At which biaxial strain in the (010) plane does Fe2Co3Ni6Pt (Pm) attain a density of 10.11 g/cm³ within 0.01 g/cm³? I address this question with SevenNet-0 in SevenNet 0.13.0. The settings available to me were -2, -1, 0, +1 and +2 %, and I have no results in between.

A first calculation at 0 % results in 10.21 g/cm³.

At this point my result was too high. It is known that stretching a crystal usually lowers its density, so the next setting I chose was +2 %, and it yielded 10.11 g/cm³.

This matches the target of 10.11 g/cm³ within the tolerance, so I stopped the search after two runs.